### Which strain along [100] under uniaxial stress gives Zr3GeO8 (I-42m) the wanted transverse strain

PBE calculations in GPAW 26.7.0 are used to find the strain along [100] under uniaxial stress that gives Zr3GeO8 (I-42m) a transverse strain of -0.140 %. A result within 0.030 % counts as a match. Runs are available only at -1, -0.5, +0.5 and +1 %.

At -1 %, the first result is 0.319 %.

The value so far is too high. It is known that a crystal that is stretched in one direction usually shrinks across it. The next setting is therefore +0.5 %. It gives -0.159 %. The search ends here, after two runs. The result is within the tolerance.